The task: find, among 11 crystals of space group P4mm that contain oxygen, a crystal whose band gap equals 1.36 eV to within 0.08 eV. LDA calculations in SIESTA handle one candidate at a time. The calculations start from structures already relaxed with PBE.

The mean atomic mass is known beforehand for every candidate, as the table shows.

| candidate | mean atomic mass (u) |
|---|---|
| BaCaTiNbO6 | 41.4 |
| SrHf2PbO6 | 74.8 |
| K3Nb2BiO9 | 43.7 |
| BaTiO3 | 46.6 |
| SrRu2PbO6 | 59.3 |
| SrSn2PbO6 | 62.8 |
| Ba2ZrTiO6 | 51.0 |
| K2TaVO6 | 40.6 |
| BaSrTiRuO6 | 47.0 |
| PbZrO3 | 69.3 |
| BaSrZrNbO6 | 50.5 |

We let earlier results guide the choice: for crystals of space group P4mm that contain oxygen, the band gap is mostly larger where the mean atomic mass is higher. The search begins with BaSrZrNbO6 and obtains 0.00 eV. We need a higher mean atomic mass and take SrSn2PbO6, with 62.8 u. It returns 0.53 eV. The value lies below the target, so the next candidate has a higher mean atomic mass: PbZrO3 at 69.3 u, giving 2.10 eV. The search uses three runs in total. Its results and its guiding rule narrow the mean atomic mass down to the range between 62.8 u and 69.3 u. The list of untried candidates contains nothing in that range, so we end the search with PbZrO3 as the closest case, at 2.10 eV.